This section looks for the biaxial strain in the (001) plane that gives CuBSe2 (I-42d) a band gap of 1.356 eV, allowing a tolerance of 0.005 eV. The calculations were carried out with rVV10 in VASP 6.6.1. In practice, runs were possible at the following settings and no others: 0, +0.5, +1 and +1.5 %.

The search began with a run at 0 %, giving 1.448 eV. The first run used the setting at one end of the available range, and the value it gave was too high. This meant that only the settings on one side of it were left to try, so the next run used +0.5 %, which gave 1.416 eV.

The last two runs, joined by a straight line, point to about +1.44 %. At +1.5 %, the closest setting to that, the value is 1.355 eV. This is within the tolerance, so the search ended here.